The task is to find, among 8 crystals of space group Pm that contain selenium, one whose Young's modulus equals 118.1 GPa within 2.0 GPa. Calculations with PET-OMAD-S+D3(BJ) in UPET 0.3.1 are done one candidate at a time. For each candidate, the mean nearest-neighbour distance has already been calculated. We collect these values here.

| candidate | mean nearest-neighbour distance (Å) |
|---|---|
| Bi4Sb4Te6SeS5 | 2.8889 |
| Mo4TeSe4S3 | 2.4461 |
| Bi4Sb4Te6Se3S3 | 2.9030 |
| Mo4Te2Se5S | 2.5053 |
| ZnCd3Te2Se2 | 2.5610 |
| W2Mo2SeS7 | 2.3911 |
| WMoTeSe2S | 2.4979 |
| W2Mo2Te5SeS2 | 2.5478 |

Earlier results suggest a rule that holds for crystals of space group Pm that contain selenium. Where the mean nearest-neighbour distance is larger, the Young's modulus is mostly lower. We follow this rule in choosing candidates.

The search starts with W2Mo2Te5SeS2, which gives 104.9 GPa. Too low. We move to a smaller mean nearest-neighbour distance and select Mo4TeSe4S3, with 2.4461 Å. There the value is 111.7 GPa. The result lies below the target. We therefore turn to a crystal with a smaller mean nearest-neighbour distance: W2Mo2SeS7, at 2.3911 Å. Its value is 127.0 GPa. This search closes without a result after three runs. Its guiding rule and the values found so far point to a mean nearest-neighbour distance above 2.3911 Å and below 2.4461 Å. No candidate left untried lies in that window. The best approach was 111.7 GPa, for Mo4TeSe4S3.